The aim was to find the pressure at which the volume per atom of Y3CF5 (P-62m) reached 13.6 Å³, within 0.1 Å³. This was done with r2SCAN calculations in GPAW. Only the settings 0, 2, 4 and 6 GPa were available for the runs.

The search began at 0 GPa, which gave 14.4 Å³.

The value so far was too high. Since pressure lowers the volume per atom, the next run used 4 GPa, which gave 13.7 Å³.

That value was close enough to 13.6 Å³, and no further runs were made. In total the search took two runs.